The task is to identify which of 11 crystals of four elements has a maximum zone-centre phonon frequency without LO shift of 846.21 cm⁻¹, within 20.00 cm⁻¹. The maximum zone-centre phonon frequency without LO shift is calculated for one candidate at a time with MACE-MPA-0 in MACE 0.3.16.

The following table summarises the volume per atom of the candidates, taken from earlier calculations.

| candidate | structure | volume per atom (Å³) |
|---|---|---|
| HfTiNb2N4 | Pmm2 | 10.7 |
| Li4AlAgAu2 | R-3m | 15.2 |
| Ti2AlAuO6 | P4/mmm | 11.1 |
| AuSn2BiO6 | Pmm2 | 14.6 |
| Ca2RuPbO6 | P4/mmm | 13.8 |
| Cs2InAuCl6 | Pmn2_1 | 33.5 |
| Sr2LaNbO6 | Pmm2 | 18.0 |
| Ga6As4PN | Pm | 21.0 |
| HfTi3C2N2 | Pmmm | 10.5 |
| TaGaGeC | P3m1 | 16.8 |
| TaVBe2B2 | P-6m2 | 9.2 |

Earlier results for crystals of four elements show that those with a larger volume per atom mostly have a lower maximum zone-centre phonon frequency without LO shift. This guides the choice of the next candidate. The first candidate is Cs2InAuCl6, whose maximum zone-centre phonon frequency without LO shift comes out as 303.58 cm⁻¹. The result lies below the target, so Ca2RuPbO6 is taken next because of its smaller volume per atom of 13.8 Å³. It gives 767.45 cm⁻¹. A straight line through the last two results puts the target at a volume per atom of about 10.5 Å³. Of the remaining candidates, HfTi3C2N2 comes nearest (10.5 Å³), and it gives 717.19 cm⁻¹. Against the expected tendency, HfTi3C2N2 gives a result further from the target. The volume per atom evidently does not determine the outcome on its own, and the search proceeds. To raise the result, the next crystal has a smaller volume per atom: TaVBe2B2, at 9.2 Å³. Its calculation gives 859.93 cm⁻¹. This crystal meets the target of 846.21 cm⁻¹ within the tolerance and is the one sought.